Finding the pressure that gives K6ZnSe4 (P6_3mc) a chosen lattice parameter a

At which pressure does the lattice parameter a of K6ZnSe4 (P6_3mc) reach 10.1361 Å, within 0.0070 Å? Calculations with r2SCAN in VASP 6.6.1 answer this. Calculations are available only at the following settings: 0, 0.5, 1 and 1.5 GPa.

Our starting point is 0 GPa, which gives 10.1911 Å. The value so far is too high. Since pressure usually shortens the lattice parameters, the next setting should lie on the side this indicates, so we try 0.5 GPa. It gives 10.1321 Å.

The result lies within the tolerance, so no further runs are needed. An interpolation between the runs places a value of exactly 10.1361 Å at roughly 0.466 GPa.